Search for the share of Si replaced by Ge that gives Si3N4 (Fd-3m) a target density

At which share of Si replaced by Ge does Si3N4 (Fd-3m) have a density of 6.012 g/cm³? A deviation of up to 0.100 g/cm³ is accepted. The search uses PBEsol calculations run in VASP 6.6.1. Calculations can be performed at 0, 16.7, 66.7, 83.3 and 100 % and at no other setting.

The first setting is 16.7 %. It yields 4.479 g/cm³. The result lies below the target. The direction of change is not yet known. A second run follows at 0 %. It gives 4.009 g/cm³.

A straight line through the last two runs reaches the target at about 71 %. The nearest available setting is 66.7 %. It gives 5.717 g/cm³. By a straight line through the last two points, the target lies near 78 %. 83.3 % is the nearest setting available. It yields 6.066 g/cm³. At 83.3 % the value is 6.066 g/cm³. This is close enough to 6.012 g/cm³. In total, four runs were made.